## Screening of crystals of space group P3m1 for a chosen value of the density of states near the Fermi level

Using GPAW at the MS2 level, I search 12 crystals of space group P3m1 for a density of states near the Fermi level of 0.10 states/eV per atom, with a tolerance of 0.01 states/eV per atom, calculating one candidate at a time. The structures used here had been relaxed beforehand with rev-vdW-DF2, a different method. I use the known mean atomic mass of the candidates, given below, to guide the search.

| candidate | mean atomic mass (u) |
|---|---|
| ReWTe3Se | 138.6 |
| GePbTeC | 104.9 |
| TaWTe2Se2 | 129.7 |
| SnGeSiC | 57.9 |
| ZrGe2PbTe5 | 120.2 |
| Si2GeSnC2 | 45.3 |
| TaSi2C3 | 45.5 |
| GeSnPbC | 102.6 |
| NbWSe2S2 | 83.1 |
| AlBAsN | 31.7 |
| B2TeC | 40.3 |
| InGe2SbTe5 | 113.3 |

For crystals of space group P3m1, earlier results indicate that the density of states near the Fermi level is mostly higher where the mean atomic mass is higher. This guides my choice.

I start with GePbTeC, whose density of states near the Fermi level comes out as 0.24 states/eV per atom.

With the result above the target, I move to SnGeSiC, whose mean atomic mass of 57.9 u is lower. The calculation gives 0.17 states/eV per atom.

The value lies above the target, so I select B2TeC, with a lower mean atomic mass of 40.3 u. I find 0.24 states/eV per atom.

With B2TeC, the value moved away from the target. Evidently the mean atomic mass is not the only factor at play. With the result above the target, I move to AlBAsN, whose mean atomic mass of 31.7 u is lower. The calculation gives 0.10 states/eV per atom.

I therefore take this crystal as the one I was looking for, since its result meets the target within the tolerance. In total I made four runs.